Calculations with PBEsol (unnamed code) are used to find the biaxial strain in the (0001) plane that brings the basal-plane phonon-limited resistivity at 300 K of Os (hcp) to 8.00 μΩ cm, within 0.10 μΩ cm. Calculations are available only at the following settings: -1.6, -0.8, 0, +0.8 and +1.6 %.

An initial run at +1.6 % gives 9.60 μΩ cm. An extreme setting was tried first. Its result was too high, which leaves only the settings on one side of it. Of these, +0.8 % is run next and gives 8.81 μΩ cm. The linear estimate is -0.02 %. The nearest setting, 0 %, is calculated next and gives 8.04 μΩ cm. As this is within tolerance of the target value, no further runs are needed.